Tuning the minimum direct gap of HfSe2 (CdI2 type) by strain along [0001] under uniaxial stress

For HfSe2 (CdI2 type), the question was at which strain along [0001] under uniaxial stress its minimum direct gap would equal 1.573 eV, to within 0.001 eV. Runs with LDA in PySCF were made to answer it. Relaxation of the crystal structures had been carried out beforehand with r2SCAN+D3(BJ). The calculations were restricted to the settings -2, -1, 0, +1 and +2 %, and no other values were accessible.

The search began at 0 %, which gave 1.570 eV.

The value lay below the target, but one run did not indicate the direction of change. A second run at +2 % gave 1.573 eV. This met the target within the tolerance, which concluded the search.